**Finding the strain along [11-20] under uniaxial stress that gives W3SnSe3S5 (P3m1) its wanted mean nearest-neighbour distance**

For W3SnSe3S5 (P3m1), we search for the strain along [11-20] under uniaxial stress that brings the mean nearest-neighbour distance to 2.496 Å, within 0.001 Å. Each run uses PBE+D3(BJ) in GPAW. The available runs use -4.5, -3, -1.5 and 0 %, and nothing lies in between.

Starting at 0 %, we find 2.502 Å. So far the value is too high. We know that stretching a crystal usually moves its atoms apart. This points to -3 % as the next setting, and it yields 2.490 Å. The last two runs, joined by a straight line, point to about -1.5 %. At -1.5 %, the nearest available setting, we find 2.496 Å. The search ends after three runs, at -1.5 %, where the value of 2.496 Å meets the target of 2.496 Å.

The table lists each of these runs in turn, from first to last.

```json
[
  {"strain (%)": 0, "mean nearest-neighbour distance (Å)": 2.502},
  {"strain (%)": -3, "mean nearest-neighbour distance (Å)": 2.490},
  {"strain (%)": -1.5, "mean nearest-neighbour distance (Å)": 2.496}
]
```